Among 14 crystals that contain aluminium, we want one whose maximum zone-centre phonon frequency without LO shift is 439.0 cm⁻¹, within 20.0 cm⁻¹. The maximum zone-centre phonon frequency without LO shift is calculated for each candidate in turn, with PET-OMat-S in UPET.

The volume per atom for each candidate is already known from earlier calculations:

| candidate | volume per atom (Å³) |
|---|---|
| Sc2AlGaN4 (Cm) | 10.4 |
| SmTi2AlN (P4/mmm) | 17.2 |
| LaAl (CsCl type) | 27.5 |
| Al2GaIn5S8 (C2) | 24.8 |
| YAlInN3 (Imm2) | 12.2 |
| MnAlCoSn (F-43m) | 15.2 |
| TaAl2Ag (I4/mmm) | 16.8 |
| TiAl2 (Cmmm) | 15.9 |
| Al3InP2N2 (Pm) | 16.2 |
| V3Al2WC2 (P3m1) | 12.4 |
| HfAlWC (P-6m2) | 14.8 |
| TiAl8Cu3 (C222) | 16.0 |
| MnAlNiSn (F-43m) | 15.7 |
| Al2Ga3As2P3 (R3m) | 22.0 |

Within crystals that contain aluminium, the maximum zone-centre phonon frequency without LO shift is mostly lower when the volume per atom is larger, based on earlier results. We lean on that here.

For the first candidate, V3Al2WC2, the maximum zone-centre phonon frequency without LO shift is 672.5 cm⁻¹. Too high. Next is SmTi2AlN, whose volume per atom is larger at 17.2 Å³, and it gives 543.5 cm⁻¹. A straight line through the last two results puts the target at a volume per atom of about 21.1 Å³. Of the crystals left, Al2Ga3As2P3 comes nearest, at 22.0 Å³, and it gives 435.3 cm⁻¹. So this is the one, and the search ends here.